At which share of As replaced by P does the volume per atom of Ga2SbAs (P3m1) reach 26.0 Å³, within 0.1 Å³? I answer this question with PBE calculations in the unnamed plane-wave code. For this question, I am limited to 0, 33.3, 66.7 and 100 %.

A run at 100 % comes first, and it yields 25.3 Å³. At the extreme setting I started from, the result was too low. With just one direction left open, 33.3 % is next, and it gives 26.3 Å³.

From the last two runs, a straight line suggests about 53 %. I take 66.7 %, the nearest available setting, which gives 25.8 Å³. I have to stop here without a setting that works. The target, 26.0 Å³, falls between the results for 33.3 % and 66.7 %, and these are adjacent settings. The nearer result belongs to 66.7 % (25.8 Å³). Linear interpolation gives about 53 % for the target.